This record covers a search among 10 crystals that contain germanium for a maximum zone-centre phonon frequency without LO shift of 384.63 cm⁻¹ within 20.00 cm⁻¹. The maximum zone-centre phonon frequency without LO shift of each candidate was calculated individually, using PET-MAD-S 1.6 in UPET.

Previously calculated mean nearest-neighbour distances of the candidates are listed below.

```
candidate           mean nearest-neighbour distance (Å)
Mg2GeSnN4 (Pc)                                   1.9411
TiSi4GeN8 (Pm)                                   1.7487
ZnRh2Ge3 (Fmm2)                                  2.5677
SrLuAl4Ge4 (P2/m)                                2.6222
HfTi3Si2Ge2 (Pm)                                 2.5425
Ti2TaGe6 (C222)                                  2.6391
GeSn4C3 (P-43m)                                  2.2792
Nb2Mo2Si7Ge (P4mm)                               2.6000
HfSi2Ge2C (P3m1)                                 2.1897
Ge5Pb3 (Cm)                                      2.5726
```

For crystals that contain germanium, earlier results indicated that the maximum zone-centre phonon frequency without LO shift was mostly lower where the mean nearest-neighbour distance was larger. The search made use of this.

The search started with TiSi4GeN8, which gave 1033.53 cm⁻¹. To bring the value down, a larger mean nearest-neighbour distance was needed. Ge5Pb3, at 2.5726 Å, was calculated and returned 242.82 cm⁻¹. With the result too low, the search moved to a smaller mean nearest-neighbour distance: GeSn4C3 (2.2792 Å), which gave 535.37 cm⁻¹. Since the value exceeded the target, HfTi3Si2Ge2 was chosen for its larger mean nearest-neighbour distance of 2.5425 Å. The result was 435.89 cm⁻¹. The value was above the target. ZnRh2Ge3 followed, with a larger mean nearest-neighbour distance of 2.5677 Å, and yielded 276.98 cm⁻¹. Result: no crystal found. The rule used for the search, together with the results obtained, indicated a mean nearest-neighbour distance between 2.5425 Å and 2.5677 Å. None of the candidates not yet tried lay within those limits. The closest was HfTi3Si2Ge2, at 435.89 cm⁻¹. In total, five runs were made.